# Search over biaxial strain in the (100) plane for a prescribed density of MgPb7S8 (P2/m)

Target: density of MgPb7S8 (P2/m) equal to 7.36 g/cm³, tolerance 0.01 g/cm³. Variable: biaxial strain in the (100) plane. Method: PBEsol. Program: VASP. Runs are available only at the following settings: -3, -2, -1 and 0 %.

The first run is made at 0 % and gives 7.27 g/cm³. Because stretching a crystal usually lowers its density, and the value obtained so far is too low, the search moves to -2 %. This run gives 7.45 g/cm³. The last two results, joined by a straight line, put the target near -1.0 %. The run is made at -1 %, the closest available setting, and gives 7.36 g/cm³. This meets the target within the tolerance, which concludes the search.